Looking for the right electronic permittivity among crystals of space group R-3m

Out of 11 crystals of space group R-3m, which one comes to an electronic permittivity of 6.3, within 0.2? We check the candidates one after another with PBEsol in VASP 6.6.1. Earlier calculations already give the minimum direct gap of each candidate, as listed below.

```
candidate	minimum direct gap (eV)
K2CaC2O6	4.4
NaScF4	6.3
Ca2AsI	1.7
LiYS2	2.8
GaAuS2	1.3
MgSiN2	5.1
SrPbF4	4.9
HfSi5N8	1.8
NaAgCl2	2.5
YTlSe2	1.7
Zn2Al3InO8	2.9
```

Previous results give us a rule of thumb for crystals of space group R-3m. When their minimum direct gap is larger, their electronic permittivity is mostly lower, and this guides the choice.

The search begins with YTlSe2, giving 8.7. That is too high, so the next pick has a larger minimum direct gap: Zn2Al3InO8, at 2.9 eV. It gives 3.8. A straight line through the last two results puts the target at a minimum direct gap of about 2.3 eV. Of the crystals left, NaAgCl2 comes closest, at 2.5 eV, and it gives 3.6. The result for NaAgCl2 moved away from the target, against the rule of thumb, so the minimum direct gap is not all that counts. The search goes on. Since the value falls short, we look for a smaller minimum direct gap and choose HfSi5N8, with 1.8 eV. Its result is 6.3. This is the crystal we were looking for.